**Crystals of space group Pmmm screened by maximum instantaneous d-shell moment**

Task: among 12 crystals of space group Pmmm, find one with a maximum instantaneous d-shell moment of 1.317 μB (tolerance 0.080 μB). Method: PBEsol+DMFT, in w2dynamics 1.1.5 on the bands of Quantum ESPRESSO 7.5, one candidate per run. The geometries used here come from a relaxation with PBEsol. DMFT describes the paramagnet at 600 K. Values of maximum lasting d-shell moment from earlier calculations are as follows.

| candidate | max. lasting moment of a d shell (μB) |
|---|---|
| MnAlNiAu | 3.269 |
| Al3Co4Ge | 0.287 |
| MnInNiRh | 3.827 |
| MnGaNiRh | 3.705 |
| Co2PdPt | 1.557 |
| FeCoPdPt | 2.750 |
| FeCoNiPt | 2.513 |
| AlFeNiIr | 2.432 |
| Mn2PdPt | 3.930 |
| MnAlNiRh | 3.701 |
| MnZnNiRh | 3.664 |
| Fe3Ni7PdPt | 2.642 |

The choice is guided by earlier results for crystals of space group Pmmm, in which those with a larger maximum lasting d-shell moment mostly also have a larger maximum instantaneous d-shell moment.

For MnAlNiRh, the first candidate, the maximum instantaneous d-shell moment is 3.833 μB. Too high, so a crystal with a smaller maximum lasting d-shell moment is next: Al3Co4Ge, with maximum lasting d-shell moment 0.287 μB. It gives 1.341 μB. This crystal is the one sought, and the search ends.